# Selection from crystals that contain tin by maximum zone-centre phonon frequency without LO shift

Among 9 crystals that contain tin, a crystal with a maximum zone-centre phonon frequency without LO shift of 109.45 cm⁻¹ within 20.00 cm⁻¹ is sought. The candidates are calculated one after another with PET-OMat-S in UPET. Known values of the mean atomic mass for the candidates are collected in the following table.

```
candidate  structure  mean atomic mass (u)
La2MnSnO6       C2/m                    55
CoNiCuSn       F-43m                    75
GeSn2Pb7        Imm2                   176
CoCuAgSn        Pmmm                    87
SrMg2SnH8      P-3m1                    22
AgAuPdSn          Pm                   132
CoNiSn8         C222                   107
NbFeSn2O6       Amm2                    48
In4Au3Sn2      P-3m1                   143
```

In earlier results for crystals that contain tin, crystals with a higher mean atomic mass were mostly found to have a lower maximum zone-centre phonon frequency without LO shift, and this was taken into account in choosing the next candidate.

1. Calculation of CoCuAgSn as the first candidate yields 199.64 cm⁻¹.
2. The value is too high, and CoNiSn8, having a higher mean atomic mass of 107 u, is therefore examined. It gives 180.21 cm⁻¹.
3. This result is too high, so a crystal with a higher mean atomic mass is taken next: AgAuPdSn, with a mean atomic mass of 132 u. It gives 156.32 cm⁻¹.
4. To lower the result, a crystal with a higher mean atomic mass is selected: In4Au3Sn2 (143 u). Its calculation yields 119.38 cm⁻¹.

The search ends with In4Au3Sn2, whose value of 119.38 cm⁻¹ satisfies the target, after four runs.